One candidate at a time, MACE-MPA-0 runs in MACE 0.3.16 look for a crystal among 10 crystals that contain zinc with a formation energy of -0.30 eV/atom, within 0.06 eV/atom.

The table lists the volume per atom of each candidate, as known from earlier calculations.

```
candidate	structure	volume per atom (Å³)
Zn7HgS8	P3m1	21.05
La2ZnGaNi8	P-6m2	14.99
Zn2Cd3O5	R-3m	12.16
MgZn4S5	Imm2	20.78
Zn2SnSe3	Immm	22.08
MgZn3S4	P-43m	20.91
MgZn5O6	R3	12.36
ZnGeO3	R-3	10.33
ZnSiH2O4	Pm	7.80
ZnSnPb2Te4	P2/m	31.75
```

Since a larger volume per atom has mostly meant a higher formation energy for crystals that contain zinc in earlier results, the next candidate is picked by its volume per atom. First up is Zn7HgS8, at -0.72 eV/atom. The result is too low. Next comes Zn2SnSe3, whose volume per atom is larger (22.08 Å³). It gives -0.39 eV/atom. Since the result falls short of the target, the next candidate is chosen with a larger volume per atom. This is ZnSnPb2Te4, with a volume per atom of 31.75 Å³, and its calculation yields -0.31 eV/atom. This crystal fits the target, so the search stops here.